To settle which biaxial strain in the (001) plane yields a band gap of 0.709 eV for YInN2 (P4/nmm), within 0.005 eV, a series of PBE calculations was run in the unnamed plane-wave code. Runs are available at -0.75, 0, +0.75 and +1.5 % and at no other settings.

The search begins at 0 %, where the result is 0.746 eV.

The result lies above the target. To find out which way to go, a second run is made at +0.75 %, and it gives 0.709 eV. With that, the target of 0.709 eV is met within the tolerance, and two runs turned out to be enough.